Finding the biaxial strain in the (111) plane that gives MgO (rock salt) the wanted maximum zone-centre phonon frequency without LO shift

The question here is which biaxial strain in the (111) plane gives MgO (rock salt) a maximum zone-centre phonon frequency without LO shift of 299.8 cm⁻¹, within 3.0 cm⁻¹, and we settled it with PBE calculations in Quantum ESPRESSO. Calculations are available only at 0, +1.5, +3 and +4.5 %, so the answer is limited to these settings.

At 0 %, the starting point, the result is 365.9 cm⁻¹.

With the first run at an extreme setting giving too high a value, there was only one way to go, and +1.5 % was run next, giving 342.9 cm⁻¹.

From a straight line through the two latest points, the target should lie at about +4.3 %. The closest setting, +4.5 %, gives 298.6 cm⁻¹.

The target, 299.8 cm⁻¹, is thus reached within the tolerance after three runs, and the search ends.